The search looks among 14 point defects in crystals that contain yttrium for one with a change in volume per atom of −1.1 %, within 0.2 %. Each candidate is calculated in turn with CHGNet 0.3.0 in the chgnet package.

The following table shows the distance to the site's neighbours for each candidate, taken from earlier calculations.

\begin{tabular}{lrrr}
\hline
candidate & crystal structure & defect & mean distance to neighbours (Å) \\
\hline
LaYAl2O6 & R32 & Si-doped, cell of 40 atoms & 1.83 \\
YN & rock salt & C-doped, cell of 32 atoms & 2.50 \\
YAlO3 & R32 & Ge-doped, cell of 40 atoms & 1.98 \\
YSc2InN4 & P4mm & 12.5\% Zr, −0.75\% biaxial strain in the (001) plane & 2.27 \\
YScN2 & P4/mmm & S-doped, cell of 32 atoms & 2.57 \\
LaYO3 & P3m1 & 16.7\% Ca & 2.33 \\
YAl2InN4 & P3m1 & Ti-doped, +3\% biaxial strain in the (0001) plane, cell of 32 atoms & 2.04 \\
Y3ScAl4In4N12 & P3m1 & C-doped, cell of 24 atoms & 2.35 \\
Y2Si2O7 & P2\_1/m & Zr-doped, cell of 44 atoms & 2.26 \\
YF3 & ReO3 type & Mn-doped, cell of 32 atoms & 2.11 \\
YSc2N3 & Immm & 16.7\% C & 2.39 \\
Y2Sc3N5 & Immm & 20\% C & 2.40 \\
YTiAl2O6 & R3 & 12.5\% Pb & 2.47 \\
YSc2In2N5 & Immm & 10\% Si & 2.58 \\
\hline
\end{tabular}

For point defects in crystals that contain yttrium, earlier results link a larger distance to the site's neighbours with a larger change in volume per atom in most cases. The choice of the next candidate followed this rule.

1. The first calculation, for YSc2N3 with 16.7% C, gives 1.6 %.
2. This lies above the target. A smaller distance to the site's neighbours is needed. Mn-doped YF3 has 2.11 Å and gives −3.0 %.
3. A linear estimate from the last two results gives a distance to the site's neighbours of about 2.23 Å. The closest remaining crystal is Zr-doped Y2Si2O7, at 2.26 Å. Its result is −1.0 %.

This is the crystal that was looked for. No further crystals were checked.